The question here is at which biaxial strain in the (010) plane the band gap of Zr2HfTiO8 (C222) comes to 4.51 eV, to within 0.04 eV. Calculations with G0W0@r2SCAN in VASP are used to find it. All structures had first been relaxed with PBEsol, and the calculations were then done on those structures. Calculations can be run only at the settings -3, -1.5, 0, +1.5 and +3 %.

We start with 0 % and obtain 4.94 eV. That lies above the target. To see which direction helps, we add a run at −3 %, and obtain 5.37 eV. Fitting a straight line to the last two points, we expect the target at roughly +3.0 %. The closest available choice, +3 %, yields 4.53 eV. Since this falls within the tolerance, the search ends after three runs.